### A target Fermi velocity among crystals that contain indium

Among 14 crystals that contain indium, which one has a Fermi velocity of 6.47 ×10⁵ m/s? The tolerance is 0.20 ×10⁵ m/s. Candidates are calculated one after another with PBE in GPAW 26.7.0. The mean nearest-neighbour distance of each candidate is known from earlier calculations. The values are listed below.

| candidate | mean nearest-neighbour distance (Å) |
|---|---|
| In2SbP (C222) | 2.81 |
| GaInBiAs (P3m1) | 2.69 |
| Al3In (Pmmm) | 2.88 |
| InP (rock salt) | 2.76 |
| InAu (CsCl type) | 3.03 |
| InSb (P4/mmm) | 3.33 |
| GaInBi2 (R-3m) | 3.03 |
| In2Pd (R3m) | 2.79 |
| AlIn3 (P-6m2) | 3.14 |
| InCu (P3m1) | 2.64 |
| LuInAg2 (Heusler) | 3.00 |
| Li2InAu (F-43m) | 2.83 |
| LiInAg2 (Heusler) | 2.87 |
| InAuSb2 (P-4m2) | 2.74 |

Earlier results for crystals that contain indium show that those with a larger mean nearest-neighbour distance mostly have a higher Fermi velocity. This trend guides the choice of candidates. The first candidate is InSb. Its Fermi velocity comes out as 9.44 ×10⁵ m/s. The result exceeds the target. So we choose AlIn3, whose mean nearest-neighbour distance is smaller at 3.14 Å. Its result is 10.95 ×10⁵ m/s. For AlIn3, the result went the wrong way. The mean nearest-neighbour distance alone does not determine the outcome. Because the value exceeds the target, In2Pd is tried next, since its mean nearest-neighbour distance of 2.79 Å is smaller. It returns 7.57 ×10⁵ m/s. The target is estimated at a mean nearest-neighbour distance of about 2.68 Å by a straight line through the last two points, and GaInBiAs, with 2.69 Å, is the closest remaining choice. It gives 3.27 ×10⁵ m/s. From a linear estimate through the last two points, the target lies at a mean nearest-neighbour distance of about 2.76 Å. InP, at 2.76 Å, comes closest and returns 7.14 ×10⁵ m/s. A straight line through the last two results puts the target at a mean nearest-neighbour distance of about 2.75 Å. Of the crystals left, InAuSb2 comes nearest with 2.74 Å, and it gives 6.42 ×10⁵ m/s. The tolerance is met by this crystal. The search took six runs in total.